Search for the strain along [110] under uniaxial stress that brings the mean nearest-neighbour distance of ScAlIn2N4 (P4mm) to 2.126 Å, within 0.001 Å. The values are calculated with PBE in VASP. The set of possible settings is fixed. It consists of 0, +0.8, +1.6 and +2.4 %.

At 0 %, the first run gives 2.130 Å.

A value that is too high at an end setting leaves one direction open. The search takes that direction. +0.8 % gives 2.126 Å. The result is close enough to the target 2.126 Å. No further run is needed.